The question was at which biaxial strain in the (10-10) plane the minimum direct gap of SiO2 (P6_222) reached 5.820 eV, within 0.010 eV. It was answered with PBE calculations in GPAW 26.7.0. Runs were available for -0.8, 0, +0.8 and +1.6 %, and only for these.

The first run, at 0 %, gave 5.763 eV. A second run was made at +1.6 %, because the value was too low and one run did not show the direction. This run gave 5.611 eV. A linear estimate from the last two runs put the target at about -0.60 %. The run was made at -0.8 %, the closest setting available, and gave 5.818 eV. The result lay within the tolerance of the target, so no further runs were made.